Finding a crystal with a target band gap among crystals of two elements

Among 8 crystals of two elements, we search for one with a band gap of 0.6 eV, within 0.1 eV, calculating each candidate in turn with PBE in Quantum ESPRESSO 7.5. Before these calculations, rev-vdW-DF2 relaxes the crystal structures.

We already know the mean atomic mass for all candidates. Here are the values.

\begin{tabular}{lrr}
\hline
candidate & structure & mean atomic mass (u) \\
\hline
GeF2 & P2\_12\_12\_1 & 36.88 \\
SnO & Cmc2\_1 & 67.35 \\
CdS & NiAs type & 72.23 \\
BN & P6\_3/mmc & 12.41 \\
BN & P-6m2 & 12.41 \\
GeSe & Pnma & 75.80 \\
SnS & P6\_3mc & 75.38 \\
PbO & P4/nmm & 111.60 \\
\hline
\end{tabular}

Earlier results for crystals of two elements show that those with a higher mean atomic mass mostly have a smaller band gap. This trend guides the choice of candidates. We begin with BN (P6_3/mmc), which gives 3.5 eV. Since the value lies above the target, we choose SnO for its higher mean atomic mass, 67.35 u. Its result is 1.3 eV. A linear estimate places the target at a mean atomic mass of about 84.83 u. The candidate nearest to that is GeSe, at 75.80 u, and it gives 0.6 eV. This crystal fits the target, and the search finishes after three runs.